Setting the thickness of a film with (100) faces to reach a wanted mean nearest-neighbour distance for Ag3AsS4 (Pmn2_1)

The task: find the thickness of a film with (100) faces at which Ag3AsS4 (Pmn2_1) has a mean nearest-neighbour distance of 2.3042 Å, give or take 0.0030 Å. Each trial is an r2SCAN calculation run in the unnamed plane-wave code. Only the settings 3.9, 7.7, 11.6 and 15.5 Å are open to us, so we work with these.

We start at 7.7 Å. The result is 2.2896 Å.

The value is below the target, but a single run does not show the direction. A second run at 15.5 Å gives 2.3060 Å. The result falls within the tolerance, so the search is finished after two runs.